### Picking one of the crystals of space group Imma by its minimum direct gap

I searched 10 crystals of space group Imma for one with a minimum direct gap of 6.16 eV, allowing 0.20 eV either way. The minimum direct gap of each candidate came from a separate PBE0@PBE calculation in GPAW. The crystal structures themselves had been relaxed beforehand with a different method, PBE. The table below gives the mean atomic mass of each candidate, which was known in advance.

| candidate | mean atomic mass (u) |
|---|---|
| SrPbO3 | 68.6 |
| SrZrO3 | 45.4 |
| LaAlO3 | 42.8 |
| Zr2SnN4 | 51.0 |
| HfSnS4 | 70.9 |
| Hf2SnN4 | 76.0 |
| Ge2SnN4 | 45.7 |
| MgAl2O4 | 20.3 |
| SrHfO3 | 62.8 |
| CaBi2O4 | 74.6 |

Among crystals of space group Imma, a higher mean atomic mass has mostly gone with a smaller minimum direct gap in earlier results. I used that to guide the choice.

1. I started with Zr2SnN4, which gives 3.36 eV.
2. The result is below the target. I therefore moved to a crystal with a lower mean atomic mass, namely MgAl2O4 (20.3 u), which gives 7.06 eV.
3. This is more than the target, which points toward a higher mean atomic mass. LaAlO3, with 42.8 u, gives 6.37 eV.
4. A straight line through the last two results puts the target at a mean atomic mass of about 49.6 u. Of the crystals left, Ge2SnN4 comes nearest (45.7 u), and it gives 2.24 eV.
5. Since the value falls short, the next candidate is SrZrO3, whose mean atomic mass of 45.4 u is lower. The result is 6.29 eV.

This is close enough to the target of 6.16 eV, so the search ends here, after five runs.